## Finding the pressure at which MgGeO3 (R-3) reaches a target band gap

Which pressure gives MgGeO3 (R-3) a band gap of 4.25 eV? We accept results within 0.03 eV. The calculations use ABINIT with PBEsol. The available settings are 0, 4, 8 and 12 GPa. Runs at any other setting are not possible.

We begin with 0 GPa and obtain 3.84 eV.
We started at an extreme setting. The value there is too low. This leaves settings on one side only. Next comes 8 GPa, with a result of 4.24 eV.
This is close enough to 4.25 eV. The search ends after two runs.